**Finding the strain along [1-100] under uniaxial stress that gives Al5GaN6 (P31m) a wanted uniaxial stress**

Our aim is to tune the strain along [1-100] under uniaxial stress until the uniaxial stress of Al5GaN6 (P31m) equals 3.02 GPa within 0.30 GPa, with every step computed using PET-MAD-S 1.6+D3(BJ) in UPET 0.3.1. Runs can be made at -1, -0.5, +0.5 and +1 %, but not at values in between or beyond these.

Starting at -0.5 %, we obtain -1.71 GPa.

The result up to this point is too low. It is known that more stretching needs more tensile stress, so the setting has to be shifted accordingly, and with +1 % the calculation gives 3.16 GPa.

This meets the target of 3.02 GPa within the tolerance, and so the search is finished.